Among 11 crystals that contain germanium, which one reaches a band gap of 2.726 eV, to within 0.100 eV? Candidates are calculated one by one with r2SCAN in VASP.

Earlier calculations provide the mean nearest-neighbour distance for all candidates, listed here.

```
candidate	structure	mean nearest-neighbour distance (Å)
ZrNbGe2O6	Amm2	1.925
ZrGeO3	P4mm	2.052
In2Ge2O7	C2/m	1.818
TiPdGe	half-Heusler	2.564
Si2Ge2SnC	I-4m2	2.254
TiCoGe	P-62m	2.454
SiGeO4	Pmn2_1	1.812
Si3Ge2Sn	Imm2	2.435
Zr3Ge3N8	C2	1.890
Au2GeSe3	Imm2	2.459
Si7GeSn4	Cm	2.461
```

The choice is guided by earlier results for crystals that contain germanium. In these, crystals with a larger mean nearest-neighbour distance mostly have a smaller band gap.

I start with SiGeO4, which gives 3.675 eV. That is too high, so the next candidate should have a larger mean nearest-neighbour distance: ZrNbGe2O6, with 1.925 Å. It gives 0.000 eV. A linear estimate from the last two results gives a mean nearest-neighbour distance of about 1.841 Å. The closest remaining candidate is In2Ge2O7 (1.818 Å). Its result is 2.684 eV. The search is complete after three runs, since this crystal is the one that was looked for.